The question addressed is at which biaxial strain in the (001) plane the density of Ba2ScNbO6 (P4/mmm) comes to 5.67 g/cm³, within 0.01 g/cm³. It is answered with MACE-MPA-0 calculations in MACE. No settings other than -1.6, -0.8, 0, +0.8 and +1.6 % can be used for runs.

The initial calculation is performed at 0 % and yields 5.80 g/cm³.

The value obtained so far is too high. Since stretching a crystal usually lowers its density, +1.6 % was run next, and 5.67 g/cm³ was obtained.

With this, 5.67 g/cm³ is reached within the tolerance, and no further setting is tried.